**Screening crystals that contain germanium by minimum direct gap**

This part of the data set looks for a crystal among 9 crystals that contain germanium whose minimum direct gap is 2.14 eV, to within 0.08 eV. Candidates are calculated one after the other with vdW-DF-cx in VASP. The known mean atomic masses of the candidates are given in the table that follows.

```
candidate                  mean atomic mass (u)
Ge2As2Te5 (P-3m1)                         103.7
GeSb2Se4 (R3m)                             90.3
TiGeO3 (cubic perovskite)                  33.7
HfGeO4 (Cmmm)                              52.5
Si5Ge6Sn (Cm)                              57.9
HfGeO3 (cubic perovskite)                  59.8
MgGeO3 (Cmcm)                              29.0
ZrGeO3 (cubic perovskite)                  42.4
Si3Ge5Sn2 (Imm2)                           68.5
```

The choice of candidates followed a trend seen in earlier results for crystals that contain germanium, where a higher mean atomic mass mostly comes with a smaller minimum direct gap. For ZrGeO3, the first crystal tried, the result is 1.82 eV. The value falls short, so TiGeO3 is calculated next, as its mean atomic mass of 33.7 u is lower. This gives 2.13 eV. With this the search ended, since this crystal meets the target of 2.14 eV, after two runs in total.